### Screening crystals that contain aluminium for a chosen band gap

The question is which of 15 crystals that contain aluminium has a band gap of 1.78 eV. A tolerance of 0.10 eV is allowed. Each candidate is calculated one at a time with PBEsol in Quantum ESPRESSO. The table gives the formation energy for each candidate. These values come from earlier calculations.

| candidate | structure | formation energy (eV/atom) |
|---|---|---|
| ZnAlInO4 | R3m | -2.108 |
| LaAl2Ga5O12 | R3 | -2.344 |
| AlCdAsSe | R3m | -0.490 |
| Al2Ga2AsP3 | P3m1 | -0.443 |
| Al4GaAsP4 | Cm | -0.513 |
| AlIn5N6 | Cm | -0.246 |
| ScAl2In3N6 | C2/m | -0.625 |
| LaY3Al4O12 | Im-3m | -3.332 |
| Al2WMoN4 | P3m1 | -0.746 |
| AlGaAsP | Pm | -0.422 |
| TiAl2 | I4_1/amd | -0.448 |
| AlBSbN | Pmc2_1 | -0.190 |
| Al3Sb3As4N2 | P3m1 | 0.065 |
| AlGa4As3P2 | R3m | -0.365 |
| GaAlSb2 | R-3m | 0.024 |

Earlier results for crystals that contain aluminium show a pattern. Those with a higher formation energy mostly have a smaller band gap. This guides the choice.

First candidate: AlCdAsSe, with a band gap of 0.99 eV.

The value is too low. We choose Al2WMoN4, whose formation energy is lower, at -0.746 eV/atom. It returns 0.00 eV.

Al2WMoN4 breaks the rule of thumb. Its result moved away from the target. The formation energy does not settle the matter alone. We keep searching. Being too low, the result calls for a lower formation energy. LaAl2Ga5O12, with -2.344 eV/atom, gives 2.63 eV.

The last two results define a straight line. It reaches the target at a formation energy of roughly -1.828 eV/atom. The nearest candidate left is ZnAlInO4, at -2.108 eV/atom, which gives 1.80 eV.

This crystal meets the target of 1.78 eV. The search stops here.